Searching crystals that contain boron for a target formation energy

The task is to find, among 13 crystals that contain boron, one with a formation energy of -1.993 eV/atom (within 0.100 eV/atom). Candidates are calculated one by one using PBE+U in VASP.

Already known for all candidates is the mean atomic mass, listed below.

```
candidate              mean atomic mass (u)
EuTmAu8B2 (P6/mmm)                   159.86
MnCoBO4 (P2_1/c)                      26.95
Eu2GdNi7B2 (P6_3/mmc)                 74.47
Co5B3O9F (Cm)                         27.23
LuFe3B4O12 (R32)                      28.89
Eu3VB7 (Cmcm)                         52.95
EuMoB2 (Imma)                         67.38
Fe3B2O6 (Pnnm)                        25.92
CsFeBO3 (P2_12_12_1)                  41.26
MnB2O4F (P3_2)                        19.94
EuGd3B24 (P4/mmm)                     31.54
ScMnBO4 (Pmc2_1)                      24.96
EuHoNi8B2 (P6/mmm)                    67.34
```

In earlier results for crystals that contain boron, the formation energy was mostly higher where the mean atomic mass was higher. This helps decide which candidate to try.

The first candidate is Eu3VB7. Its formation energy comes out at -0.093 eV/atom.

The result is too high. We move to MnB2O4F, whose mean atomic mass is lower at 19.94 u, and get -2.567 eV/atom.

Drawing a straight line through the last two results, the target should lie near a mean atomic mass of 27.60 u. The closest remaining candidate is Co5B3O9F (27.23 u), which gave -2.012 eV/atom.

Found it after three runs. The search ends.